I looked for the shear strain between [110] and [001] at which the mean nearest-neighbour distance of Ni3Pt (Cu3Au type) reaches 2.5339 Å, within 0.0020 Å, by calculating it with PBEsol in VASP 6.6.1. Only 0, +1.2, +2.4 and +3.6 % can be used as settings.

The first run, at 0 %, gives 2.5450 Å.

First run: an extreme setting, and the value is too high. There is nothing further out in that direction, so the search moves the other way. +1.2 % gives 2.5343 Å. This is within the tolerance of the target, so I stopped the search here.